We sought the biaxial strain in the (10-10) plane at which the mean nearest-neighbour distance of AlB5N6 (P3m1) reached 1.5585 Å to within 0.0020 Å, using PBEsol calculations in GPAW 26.7.0. The available runs covered -3.6, -2.4, -1.2 and 0 % and no other settings.

Starting at 0 %, we obtained 1.5744 Å.
-2.4 % came next and gave 1.5444 Å. It was chosen because the value had been too high and stretching a crystal usually moves its atoms apart.
A straight line through the last two runs reached the target at about -1.3 %. The nearest available setting was -1.2 %, which gave 1.5591 Å.
It was within the tolerance, so the search stopped there.